The task was to find, among 12 crystals that contain gallium, one whose formation energy was -1.87 eV/atom within 0.03 eV/atom. Candidates were calculated one at a time with PET-MAD-S 1.6+D3(BJ) in UPET 0.3.1.

Values of volume per atom for all candidates were already available from earlier calculations:

```
candidate	structure	volume per atom (Å³)
Al2GaIn3N6	Cm	12.9
AlGa4InAs6	P3m1	23.4
AlGaIn2P4	Cm	22.5
GaIn4As5	Imm2	26.8
Y2AlGa2InN6	P1	13.6
Ga5InAs6	P3m1	23.4
Sc4GaN5	I4/mmm	10.8
Ga5InSbAs5	P3m1	24.3
Ga2SeS	R3m	22.8
GaInSe2	P6_3mc	26.9
GaIn3Te4	Pm	33.9
Ga6In6Sb9AsP2	P1	29.2
```

Among crystals that contain gallium, earlier results had shown that the formation energy was mostly higher where the volume per atom was larger. We used this to pick candidates.

1. The search began with Al2GaIn3N6, at -0.70 eV/atom.
2. The value exceeded the target, so we moved to a smaller volume per atom and took Sc4GaN5 (10.8 Å³), which gave -1.88 eV/atom.

This crystal was the one sought, which ended the search.